# ZnS (zinc blende): finding the right biaxial strain in the (111) plane for a target mean nearest-neighbour distance

This search looks for the biaxial strain in the (111) plane that brings the mean nearest-neighbour distance of ZnS (zinc blende) to 2.293 Å (tolerance 0.001 Å). Calculations use PBEsol+D3 in GPAW. The available settings are limited to -0.5, 0, +0.5 and +1 %, and the answer must be sought among these.

Starting point 0 %, result 2.299 Å. The value so far is too high. Since stretching a crystal usually moves its atoms apart, the next run uses -0.5 %, which gives 2.293 Å. Close enough to 2.293 Å, so we're done.